**Screening crystals that contain titanium by formation energy**

Using PBEsol in SIESTA, we calculate the formation energy of 12 crystals that contain titanium one at a time until one reaches -0.460 eV/atom, within 0.100 eV/atom.

Earlier calculations give the volume per atom of each candidate:

| candidate | structure | volume per atom (Å³) |
|---|---|---|
| ZrHf2TiSi4 | Pm | 16.4 |
| TiPtSi2 | Pmn2_1 | 14.2 |
| TiPd3Si3Ge | Pm | 15.0 |
| LuTiSeO6 | P312 | 11.8 |
| TiRu | CsCl type | 14.2 |
| Ba2TiMoO6 | Fm-3m | 12.8 |
| CaTiN2 | I-42d | 14.0 |
| TiAl2Ag | P4/mmm | 15.9 |
| TiNbAl4 | Amm2 | 15.8 |
| Zr2HfTiO8 | I-42m | 10.9 |
| Hf2TiVO8 | P2 | 12.4 |
| TiSi2 | Cmcm | 14.0 |

Earlier results on crystals that contain titanium point to a trend: where the volume per atom is larger, the formation energy is mostly higher. This trend guides the choice.

We start with LuTiSeO6, whose formation energy comes out at -2.316 eV/atom. The result falls short, so we pick TiPtSi2, whose volume per atom is larger at 14.2 Å³. We obtain -0.643 eV/atom. That is too low, so we turn to a crystal with a larger volume per atom: TiNbAl4, with 15.8 Å³. It gives -0.393 eV/atom. This is the crystal we are looking for, so the search stops here.